Finding the biaxial strain in the (0001) plane at which Mg (hcp) reaches a target in-plane stress

To locate the biaxial strain in the (0001) plane at which Mg (hcp) attains an in-plane stress of 1.173 GPa within 0.200 GPa, we performed PBEsol calculations in SIESTA 5.4.2 at several settings. Only the settings -3, -1.5, +1.5 and +3 % are admissible in the runs, which means that the search proceeds over these values alone.

The search opens with a run at +3 %, which gives 2.050 GPa.

As the current result is too high and more stretching needs more tensile stress, the search continues on the side this indicates, with -1.5 %. That run gives -0.936 GPa.

From a straight line through the last two points, the target should lie at about +1.7 %. The closest setting that can be used is +1.5 %, which yields 1.163 GPa.

Since this falls inside the tolerance, the search ends, after three runs in total.